A target ionisation energy among films with (0001) faces

Among 11 films with (0001) faces, the aim is to find one with an ionisation energy of 7.5 eV, within 0.2 eV, calculating one candidate at a time with HSE06@PBE in GPAW. Relaxed structures were taken from a prior step with r2SCAN.

From earlier calculations, the band gap is available for every candidate. These values appear in the table that follows.

| candidate | crystal structure | film | band gap (eV) |
|---|---|---|---|
| LuInO3(0001) | R-3 | 9.8 Å | 3.68 |
| ZnSnO3(0001) | R-3 | 18.7 Å | 3.53 |
| Lu2S3(0001) | R-3c | 12.0 Å | 3.42 |
| LuOF(0001) | R-3m | 18.6 Å | 6.19 |
| SiSn(0001) | P-6m2 | 13.9 Å, H-capped | 0.82 |
| In2O3(0001) | R-3c | 7.4 Å | 2.96 |
| BeF2(0001) | P3_121 | 8.8 Å | 9.44 |
| SiO2(0001) | P3_221 | 9.1 Å | 5.73 |
| Si3N4(0001) | P6_3/m | 7.3 Å | 3.36 |
| Na3Sb(0001) | P6_3/mmc | 14.3 Å | 1.08 |
| SnO2(0001) | P3_221 | 10.4 Å | 3.45 |

The choice of the next candidate draws on earlier results for films with (0001) faces: there, a larger band gap mostly accompanies a higher ionisation energy. With BeF2(0001) as the first candidate, the result is 11.5 eV. Too high a result points to a smaller band gap, and LuOF(0001), at 6.19 eV, is calculated next, yielding 7.9 eV. A straight line through the last two results puts the target at a band gap of about 5.83 eV. Of the candidates left, SiO2(0001) comes nearest at 5.73 eV, and it gives 9.7 eV. The result for SiO2(0001) moved away from the target, against the rule of thumb, so band gap is not all that counts. The search continues. Next comes ZnSnO3(0001), chosen for its smaller band gap of 3.53 eV because the last result was too high, and it yields 8.2 eV. The last two results, joined by a straight line, point to a band gap of about 2.50 eV. With 2.96 eV, In2O3(0001) comes closest of the remaining candidates. Its result is 7.6 eV. The tolerance is satisfied, which identifies this crystal as the one the search was looking for.